At what share of As replaced by P is the shear modulus of InAs (zinc blende) 20.96 GPa, to within 0.80 GPa? We find out with SevenNet-l3i5 calculations in SevenNet. Runs are possible only at 0, 25, 50, 75 and 100 %.

A run at 75 % opens the search with 31.12 GPa.
That is too high. One run does not show which way to go, so a second run follows at 50 %. It gives 26.60 GPa.
A straight line through the last two runs reaches the target near 19 %. The nearest available setting is 25 %, which gives 23.97 GPa.
The change points the right way but falls short. We continue to 0 % and get 21.32 GPa.
This lies within the tolerance, so the search ends after four runs.